## Screening crystals of four elements by density

This part of the data set looks for a crystal among 14 crystals of four elements whose density is 4.34 g/cm³, to within 0.20 g/cm³. Candidates are calculated one after the other with PBE+D3 in SIESTA. The known mean atomic masses of the candidates are given in the table that follows.

```
candidate    structure  mean atomic mass (u)
CuAuIBr           P3m1                 116.8
AlGaIn2N4           Pm                  47.8
Al2GaIn2Sb5        R3m                  96.2
LaBiS2O         P4/nmm                  85.6
Al4SbAs2P           Pm                  51.3
GaIn4As2P3         R3m                  77.2
SrGaSnH           P3m1                  69.3
Mg3CdI2N2         Cmm2                  58.4
Sr2H3NO6         P-62m                  24.0
Al3InSb2As2       Cmm2                  73.6
MgZnCd2S4       P222_1                  55.3
LuAuH2F2           R3m                  68.7
Al4SbAsP2           Cm                  45.8
KLiICl             R3m                  52.1
```

Earlier results for crystals of four elements show that those with a higher mean atomic mass mostly have a higher density, and this guided the choice of candidates. Calculating Sr2H3NO6 first yields a density of 3.53 g/cm³. Being below the target, this calls for a higher mean atomic mass. The next candidate is therefore Al4SbAsP2, whose mean atomic mass of 45.8 u leads to 3.23 g/cm³. The result for Al4SbAsP2 moved away from the target, against the rule of thumb, which shows that the mean atomic mass is not all that matters. The search continues from here. Since the value lies below the target, the search moves to a higher mean atomic mass and takes Mg3CdI2N2 (58.4 u), which yields 4.27 g/cm³. That result matches the target of 4.34 g/cm³, so this crystal is the one that was sought.